The volume per atom of Al4CoNiRh2 (P4/mmm) as a function of share of Al replaced by Ti: work so far

Using PET-OMat-S in UPET 0.3.1, we search for the share of Al replaced by Ti that brings the volume per atom of Al4CoNiRh2 (P4/mmm) to 12.77 Å³, accepting any result within 0.08 Å³. We can run the calculation at 0, 25, 50, 75 and 100 %, but not at settings between these values.

At 75 %, the starting point, the result is 13.98 Å³. Too high, and with one run we do not know in which direction to change the setting. The second run, at 100 %, gives 14.29 Å³. That moved away from the target, so we turned around and ran 25 %, which gives 13.22 Å³. The last step went the right way but not far enough, so the next run is at 0 %, further on. It gives 12.78 Å³. This lies close enough to the target value of 12.77 Å³, so no further runs are needed.

The table below lists all runs described above, in the order in which they were made.

| share replaced (%) | volume per atom (Å³) |
|---|---|
| 75 | 13.98 |
| 100 | 14.29 |
| 25 | 13.22 |
| 0 | 12.78 |